Which of 14 crystals that contain silver has a minimum direct gap of 1.34 eV, within 0.10 eV? The minimum direct gap is calculated for one candidate at a time. The calculations use HSE06 in VASP.

The table below shows the volume per atom for each candidate. These values come from earlier calculations.

| candidate | volume per atom (Å³) |
|---|---|
| Cs2AgBiCl6 (Fm-3m) | 32.296 |
| GaAgTe2 (P-4m2) | 30.830 |
| GaAgHg2Te4 (I-4) | 32.987 |
| CuAgHgSiS4 (I-4) | 20.931 |
| Mg2AlAgS4 (I-42m) | 22.007 |
| AlAgO2 (P6_3/mmc) | 11.037 |
| Ag2GeS3 (Cmc2_1) | 22.617 |
| TaAgO3 (cubic perovskite) | 12.401 |
| AlGa3Ag4S8 (C2) | 21.618 |
| InAgSe2 (I-42d) | 28.249 |
| Mg2AlAgSe4 (I-42m) | 25.516 |
| Li2AgPSe4 (I-42m) | 23.331 |
| Al2AgAsSe2 (I-4m2) | 24.167 |
| ZnAg2SiS4 (I-4) | 21.025 |

Earlier results for crystals that contain silver show a trend. Those with a larger volume per atom mostly have a smaller minimum direct gap. This guides the choice.

The first candidate is AlAgO2. Its minimum direct gap comes out at 4.21 eV.

Too high. The next candidate needs a larger volume per atom. That is Mg2AlAgSe4, at 25.516 Å³. Its result is 2.92 eV.

The value is too high. The next crystal, GaAgHg2Te4, has a larger volume per atom: 32.987 Å³. It gives 0.46 eV.

A linear estimate from the last two results gives a volume per atom of about 30.314 Å³. GaAgTe2 is nearest among those left. Its volume per atom is 30.830 Å³, and it gives 0.53 eV.

That is too low. So the next crystal should have a smaller volume per atom. The choice is InAgSe2, with a volume per atom of 28.249 Å³. It gives 0.98 eV.

The search ends here without a match. The results so far and the guiding rule place the wanted volume per atom between 25.516 Å³ and 28.249 Å³. No untried candidate falls in that range. The closest result came from InAgSe2, with 0.98 eV.